We searched 14 crystals of space group Cm for one with an effective electron mass of 0.483 mₑ (within 0.050 mₑ). Candidates were calculated one after another with PBEsol in VASP.

The table below lists the band gap of each candidate, taken from earlier calculations.

\begin{tabular}{lr}
\hline
candidate & band gap (eV) \\
\hline
Mg2Be4P3N & 0.6 \\
Na4TiZn2SnSe6S2 & 0.6 \\
Mg6ZnCdO8 & 2.1 \\
Cd6Te4SeS & 0.5 \\
Ga3B3As2N4 & 1.6 \\
Al3GaSb3As & 0.4 \\
SrHfTaNbO8 & 3.1 \\
LuAl2InO6 & 3.0 \\
La3YO6 & 3.8 \\
Mg2GePbO4 & 1.6 \\
ScAlGa2In2N6 & 1.3 \\
AlB5As2P4 & 0.6 \\
AlGa3As3P & 0.9 \\
CrW3O12 & 1.2 \\
\hline
\end{tabular}

We used a trend from earlier results for crystals of space group Cm: those with a larger band gap mostly have a larger effective electron mass.

A first calculation for Cd6Te4SeS gave 0.060 mₑ. The value was below the target. We moved to a larger band gap and took Ga3B3As2N4 (1.6 eV), which gave 0.449 mₑ. That matched the target of 0.483 mₑ, and no further crystals were checked.